# Searching films with (010) faces that contain arsenic for a target electron affinity

Which of 12 films with (010) faces that contain arsenic has an electron affinity of 3.80 eV, within 0.03 eV? We calculate the electron affinity for one candidate at a time, with PBE in SIESTA. The crystal structures come from an earlier relaxation with PBEsol. Here is the band gap of each candidate, as known from earlier calculations.

| candidate | crystal structure | film | band gap (eV) |
|---|---|---|---|
| AlGaIn2As4(010) | Cm | 8.3 Å | 1.2 |
| AlGaIn2As3P(010) | Cm | 10.3 Å | 0.9 |
| CuAsS(010) | Pnma | 5.6 Å | 1.0 |
| AlGa2SbAs2(010) | Imm2 | 8.3 Å | 0.8 |
| GaAlAs2(010) | Pmc2_1 | 6.9 Å | 1.5 |
| Al3In2As4P(010) | Imm2 | 8.2 Å | 1.0 |
| Al6SbAs3P2(010) | Cm | 18.1 Å | 0.7 |
| Al2Ga3AsP4(010) | Cm | 3.9 Å | 1.9 |
| Ga3InAs4(010) | Cm | 8.2 Å | 1.5 |
| LiAsSe2(010) | Cc | 8.1 Å | 0.8 |
| Ga3In2SbAs4(010) | Cm | 8.4 Å | 1.1 |
| GaInAs2(010) | Cm | 10.4 Å | 0.9 |

We draw on earlier results for films with (010) faces that contain arsenic. In these, a larger band gap mostly means a smaller electron affinity. That steers the choice. Candidate one is Al6SbAs3P2(010). The calculation gives 4.27 eV. Above the target. Next comes AlGaIn2As4(010), with a larger band gap of 1.2 eV. It gives 3.78 eV. This crystal fits the target of 3.80 eV. We end the search here.